### Choice of a crystal with a prescribed electron affinity from films with (001) faces that contain arsenic

This section looks among 10 films with (001) faces that contain arsenic for one whose electron affinity lies within 0.06 eV of 3.34 eV. Each candidate was calculated in turn with r2SCAN in VASP.

The band gap of each candidate is known from earlier calculations and is listed in the following table.

\begin{tabular}{lrrr}
\hline
candidate & crystal structure & film & band gap (eV) \\
\hline
GaAs(001) & Pa-3 & 10.4 Å & 0.894 \\
AgPbAsS3(001) & P2\_1/c & 7.2 Å & 1.625 \\
Zn2CuAs2O8(001) & P-1 & 18.8 Å & 1.533 \\
RhAsTe(001) & P2\_13 & 15.4 Å & 0.220 \\
PdPtAs4(001) & P2\_1/c & 6.0 Å & 0.292 \\
In2AsP(001) & P2\_13 & 11.1 Å & 0.804 \\
InAs(001) & Pa-3 & 3.7 Å & 1.976 \\
YAsO4(001) & I4\_1/a & 8.4 Å & 4.538 \\
PtSbAs(001) & P2\_13 & 6.2 Å & 0.394 \\
AlAs(001) & Pa-3 & 10.4 Å & 1.638 \\
\hline
\end{tabular}

For films with (001) faces that contain arsenic, earlier results indicate that the electron affinity is mostly smaller where the band gap is larger. I chose the candidates accordingly.

1. I began with GaAs(001), which gave 4.14 eV.
2. The value was too high. InAs(001) has a larger band gap (1.976 eV) and gave 3.57 eV.
3. This is too high, so I turned to a crystal with a larger band gap: YAsO4(001), whose band gap is 4.538 eV. It gave 3.16 eV.

The search produced no crystal with the desired property. The closest value, 3.16 eV, was obtained for YAsO4(001). According to the computed results and the selection rule, a suitable crystal should have a band gap between 1.976 eV and 4.538 eV, but none of the candidates still untried has a band gap in that range.